Finding the pressure at which CdPbTe2 (I4/mcm) has the wanted lattice parameter c

For CdPbTe2 (I4/mcm), the task is to tune the pressure until the lattice parameter c is 7.3896 Å, within 0.0100 Å. Each setting is calculated with PBE in GPAW. The available settings are 0, 1.5, 3 and 4.5 GPa, and any answer must come from this list.

A first run at 0 GPa yields 7.4654 Å.

Our current value was too high. Physics helps here: pressure usually shortens the lattice parameters. That fixes the side of the next setting, 1.5 GPa, and the run there gave 7.3877 Å. That result falls inside the tolerance, and the search ends after two runs.